Among 9 films with (111) faces, one with a surface energy of 2.010 J/m² is wanted. Results within 0.040 J/m² count as a match. The surface energy comes from EAM calculations in LAMMPS 22 Jul 2025, done for one candidate after another. Earlier calculations give the mean nearest-neighbour distance for every candidate. We collect them in the following table.

| candidate | crystal structure | film | mean nearest-neighbour distance (Å) |
|---|---|---|---|
| PdPt3(111) | Cu3Au type | 9.1 Å | 2.688 |
| Fe(111) | bcc | 5.7 Å | 2.442 |
| Al(111) | fcc | 9.2 Å | 2.858 |
| Ag3Pt(111) | Cu3Au type | 4.6 Å | 2.684 |
| Ni(111) | fcc | 22.3 Å | 2.486 |
| Al3Ni(111) | Cu3Au type | 11.1 Å | 2.629 |
| AgPt3(111) | Cu3Au type | 6.8 Å | 2.692 |
| Ag3Au(111) | Cu3Au type | 4.7 Å | 2.758 |
| Pd(111) | fcc | 11.4 Å | 2.703 |

Among films with (111) faces, a larger mean nearest-neighbour distance mostly goes with a lower surface energy. This is known from earlier results. It helps us choose the next candidate. I started with AgPt3(111). The calculation gives 1.890 J/m². Since the value is too low, the search moves to a smaller mean nearest-neighbour distance. The next candidate is Ag3Pt(111), with 2.684 Å. It gives 1.228 J/m². The result for Ag3Pt(111) moved away from the target, against the rule of thumb. So the mean nearest-neighbour distance is not all that counts. The search continues. Since the value is too low, the search moves to a smaller mean nearest-neighbour distance. The next candidate is Fe(111), with 2.442 Å. It gives 1.998 J/m². This crystal meets the target. No further candidates need to be checked.